Target: a volume per atom of 15.894 Å³ for Pd2Pt4Si2Ge (Immm), within 0.006 Å³. Setting: strain along [010] under uniaxial stress. Method: r2SCAN in VASP 6.6.1. Calculations are available only at -1.5, 0, +1.5 and +3 %.

The search begins at 0 %, with a result of 15.818 Å³. The current result is too low. It is known that stretching a crystal usually gives it more volume. The search therefore moves to +1.5 %, which gives 15.859 Å³. A linear estimate from the last two runs gives about +2.8 %. We run at +3 %, the closest setting, and obtain 15.896 Å³. The result lies within the tolerance. The search ends after three runs.